Target: an in-plane stress of 2.16 GPa for Zr3PbO4F6 (Fm-3m), within 0.30 GPa, to be reached by adjusting the biaxial strain in the (001) plane. Runs use CHGNet 0.3.0 in the chgnet package. Runs are possible only at -1.5, -0.75, +0.75 and +1.5 %.

Starting at -1.5 %: -2.90 GPa.

Current result too low, and more stretching needs more tensile stress, so the search moves to +0.75 %. Result: 1.26 GPa.

The last two runs give a linear estimate of about +1.24 %. Nearest available: +1.5 %, with 2.23 GPa.

This is within the tolerance, so the search ends.